Surface energy across films that contain aluminium and the search for a target value

We want to find, among 14 films that contain aluminium, one with a surface energy of 2.72 J/m², give or take 0.06 J/m². I calculate the surface energy with MEAM in LAMMPS 22 Jul 2025 for one candidate after the other. The table below lists the mean nearest-neighbour distance for each candidate, taken from earlier calculations.

| candidate | crystal structure | film | mean nearest-neighbour distance (Å) |
|---|---|---|---|
| Al5Ni(100) | C2/m | 13.3 Å | 2.62 |
| AlNi3(111) | Cu3Au type | 4.1 Å | 2.45 |
| MgAl(001) | Fd-3m | 8.5 Å | 2.90 |
| Al2Co(11-20) | P-3m1 | 5.5 Å | 2.39 |
| AlCo2Ni(100) | I4/mmm | 3.6 Å | 2.42 |
| Al3Pt2(10-10) | P-3m1 | 11.0 Å | 2.54 |
| Al3Ni(11-20) | R-3m | 8.6 Å | 2.55 |
| TiAl3Ni2(10-10) | P-3m1 | 9.7 Å | 2.51 |
| AlN(110) | rock salt | 11.5 Å | 2.00 |
| Al2Ni(100) | Immm | 4.7 Å | 2.57 |
| AlCo(110) | CsCl type | 8.1 Å | 2.41 |
| TiAlNi2(110) | Heusler | 6.2 Å | 2.49 |
| AlCoNi(110) | half-Heusler | 5.8 Å | 2.33 |
| AlFe3(111) | Cu3Au type | 10.4 Å | 2.55 |

The choice was guided by earlier results for films that contain aluminium, where those with a larger mean nearest-neighbour distance mostly had a lower surface energy.

I started with Al2Co(11-20), which gave 1.51 J/m². The value is too low, so the next choice was AlN(110), whose mean nearest-neighbour distance is smaller at 2.00 Å. It came out at 2.70 J/m². Since that is close enough to 2.72 J/m², this crystal is the one the search was meant to find, and the search ends after two runs.